The aim is to find, among 12 crystals of space group Cm, one whose maximum zone-centre phonon frequency without LO shift equals 235.07 cm⁻¹ within 20.00 cm⁻¹. Candidates are calculated one at a time with MACE-MPA-0, using MACE. Earlier calculations provide the volume per atom of each candidate, listed as follows.

```
candidate    volume per atom (Å³)
YSc2Ga3N6                   11.82
Al3In2SbAs4                 26.62
YInB2N4                     12.62
In6Sb3As2P                  26.86
Al4AsP3                     21.27
Co8Si7Ge                    11.83
VW2Si5Ge                    13.53
MgZn5Te6                    30.72
LuScAlGaO6                  11.41
Ta5VN3                      13.13
Zn5CoO6                     12.38
ZnCdHg2S4                   25.00
```

Earlier results for crystals of space group Cm show that those with a larger volume per atom mostly have a lower maximum zone-centre phonon frequency without LO shift. This guides the choice of candidates.

We start with VW2Si5Ge, which gives 385.56 cm⁻¹. Since the result exceeds the target, the next candidate has a larger volume per atom. This is Al4AsP3 (21.27 Å³), which gives 411.71 cm⁻¹. The value for Al4AsP3 lies further from the target than expected from the volume per atom. This shows that the volume per atom is not all that counts. The search proceeds. Being above the target, the result calls for a larger volume per atom. The next candidate, Al3In2SbAs4 at 26.62 Å³, gives 333.34 cm⁻¹. The value is too high. We therefore turn to MgZn5Te6, whose volume per atom is larger at 30.72 Å³, and obtain 253.70 cm⁻¹. This crystal meets the target, and no further candidates are examined.